Target lattice parameter c of GaAs (wurtzite): scan in pressure

For GaAs (wurtzite), the pressure is varied until the lattice parameter c is within 0.003 Å of 6.657 Å. All runs use PBE in VASP 6.6.1. Runs exist for 0, 0.5, 1 and 2 GPa only. Other settings are not covered.

The first run, at 0 GPa, gives 6.675 Å. 1 GPa is chosen next. The value so far is too high, and pressure usually shortens the lattice parameters. The run with 1 GPa gives 6.641 Å. A straight line through the last two runs reaches the target at about 0.53 GPa. The nearest available setting is 0.5 GPa, which gives 6.658 Å. That lies within the tolerance, so no further runs are made.